At which biaxial strain in its plane does the minimum direct gap of WTeS (single layer) reach 1.43 eV, within 0.01 eV? Calculations with PBE in VASP answer this. Calculations are available only at the following settings: -1, -0.5, 0, +0.5 and +1 %.

Our starting point is -0.5 %, which gives 1.61 eV.

Too high, then. One result alone does not show the direction, so the next run is at 0 %. The result is 1.55 eV.

From a straight line through the two most recent results, the target lies at about +1.00 %. So the next run is at +1 %, the nearest available setting. It gives 1.43 eV.

This lies close enough to the target, and we stop here.